**Picking one of the crystals of space group I4/mmm that contain fluorine to match a refractive index**

Question: which of 13 crystals of space group I4/mmm that contain fluorine has a refractive index of 1.91, within 0.02? Refractive index was calculated one candidate at a time with PBEsol in VASP.

Earlier calculations give the following band gaps for the candidates:

| candidate | band gap (eV) |
|---|---|
| CsBrF | 2.58 |
| Li3Cl2F | 6.05 |
| ZnCd2Br4F2 | 1.73 |
| Zn2CdBr4F2 | 1.43 |
| Al2TlAgF8 | 2.95 |
| K2MgH2F2 | 4.54 |
| Na2MgF4 | 5.84 |
| Cd3Br4F2 | 1.71 |
| Na3Cl2F | 4.87 |
| K2HgF4 | 1.83 |
| K2CaF4 | 5.96 |
| Ag3Cl2F | 0.47 |
| Zn3Br4F2 | 1.63 |

The choice is guided by earlier results for crystals of space group I4/mmm that contain fluorine, where a larger band gap mostly came with a lower refractive index. The calculated refractive index of Cd3Br4F2, the first candidate, is 1.84. The result is too low. Zn2CdBr4F2, whose band gap is 1.43 eV and so smaller, gives 1.94. The result is too high. Zn3Br4F2, whose band gap is 1.63 eV and so larger, gives 1.91. That is close enough to 1.91 to be within the tolerance, so this crystal is the one sought.